Data on Ba2Sn3PbO9 (P4/mmm): density versus pressure

The search described below seeks the pressure at which Ba2Sn3PbO9 (P4/mmm) has a density of 8.006 g/cm³, within 0.020 g/cm³, with every run done with r2SCAN in VASP. Runs are available at 0, 2.5, 5, 7.5 and 10 GPa and at no other settings, which means the setting in question can only be one of these.

At 0 GPa, the first value obtained is 7.787 g/cm³. It is known that pressure raises the density. With the current value too low, this pointed the search toward 2.5 GPa, and the run there gave 7.904 g/cm³.

From a straight line through the last two runs, the target should be reached at about 4.7 GPa. The next run is therefore made at 5 GPa, the nearest setting available, and gives 8.014 g/cm³. The result is within the tolerance of the target, which concludes the search.